The task is to pick out, from 12 crystals of space group P-62m, one with a density of 9.007 g/cm³ within 0.400 g/cm³. The candidates are calculated singly with PBEsol in Quantum ESPRESSO.

Below is the mean atomic mass for every candidate, known before the search starts.

```
candidate   mean atomic mass (u)
Zr6FeTe2                   95.38
TiGaP                      49.52
WN                         98.92
Pt2Si                     139.41
Ta4Nb2C3N3                 82.31
La2Zn6Ge3                  80.73
Sc6GaTe2                   66.07
Ni6BAs2                    56.98
Fe2P                       47.55
TiNiSi                     44.88
SrLiP                      41.84
NiPdP                      65.36
```

Earlier results for crystals of space group P-62m show that those with a higher mean atomic mass mostly have a higher density. We use this to guide the choice.

1. First up is Fe2P, with a density of 7.388 g/cm³.
2. Too low. Going to a higher mean atomic mass, we tried NiPdP (65.36 u) and got 8.856 g/cm³.

This crystal meets the target of 9.007 g/cm³, which completes the search.